Search over 10 crystals of space group P3m1 for an elastic constant C11 of 144.4 GPa, to within 5.0 GPa. Calculations: EAM in LAMMPS, one crystal at a time.

From previous calculations, the mean nearest-neighbour distance of each candidate is as follows.

| candidate | mean nearest-neighbour distance (Å) |
|---|---|
| FeNiPt | 2.514 |
| Zr2Ta | 2.951 |
| CoNi3Cu8Ag4 | 2.569 |
| Al3NiCuPt | 2.547 |
| CoNiPt | 2.517 |
| TiAlAg | 2.894 |
| NiPd | 2.586 |
| CoNiCu | 2.496 |
| Co3Cu4Pt | 2.514 |
| Ti2Cu3Ag | 2.675 |

Earlier results for crystals of space group P3m1 show that those with a larger mean nearest-neighbour distance mostly have a lower elastic constant C11. Used this to choose the next candidate. First candidate: CoNi3Cu8Ag4, elastic constant C11 153.3 GPa. Result above target. Next candidate NiPd, whose mean nearest-neighbour distance of 2.586 Å is larger. It gives 238.4 GPa. The result for NiPd moved away from the target, against the rule of thumb, so mean nearest-neighbour distance is not all that counts. Carrying on. Since the last result is too high, tried TiAlAg (a larger mean nearest-neighbour distance, 2.894 Å) and got 134.6 GPa. Too low, so next a crystal with a smaller mean nearest-neighbour distance: Ti2Cu3Ag (mean nearest-neighbour distance 2.675 Å), which gives 144.4 GPa. This is the crystal sought (target 144.4 GPa). Search stopped after four runs.